Biaxial strain in the (010) plane as a control parameter for the strain normal to the plane of ZnCdSi2O6 (Cm)

Calculations at the PBEsol level with VASP were used to find the biaxial strain in the (010) plane for which the strain normal to the plane of ZnCdSi2O6 (Cm) equals 0.73 % to within 0.10 %. No runs are possible at settings other than -1.5, -0.75, +0.75 and +1.5 %.

At +0.75 %, a value of -0.46 % was obtained. The value obtained so far was too low. Since a crystal that is stretched in a plane usually gets thinner across it, the search moved to -1.5 %, which gave 1.01 %.

The target is reached at about -1.07 % according to a straight line through the last two results. At -0.75 %, the closest available setting, 0.49 % was found. The target of 0.73 % falls between the results obtained with -1.5 % and -0.75 %, which are neighbouring settings, yet neither result lies within the tolerance. The nearer value, 0.49 %, corresponds to -0.75 %. An estimate of approximately -1.10 % is obtained by linear interpolation.